## The biaxial strain in the (001) plane at which PbTiO3 (Amm2) reaches a given minimum direct gap

Goal: the biaxial strain in the (001) plane where PbTiO3 (Amm2)'s minimum direct gap comes to 4.21 eV, within 0.01 eV. Calculations are done with G0W0@PBE in VASP. The structures come from an earlier relaxation with PBE. Runs are possible only at -2, -1, 0, +1 and +2 %.

We begin at 0 % and get 4.33 eV. The value is above the target. The direction is not yet known. A second run at +1 % gives 4.27 eV. Draw a straight line through the last two results. It meets the target near +2.0 %. So the next run is at +2 %, which gives 4.21 eV. The value lies within the tolerance, so we stop.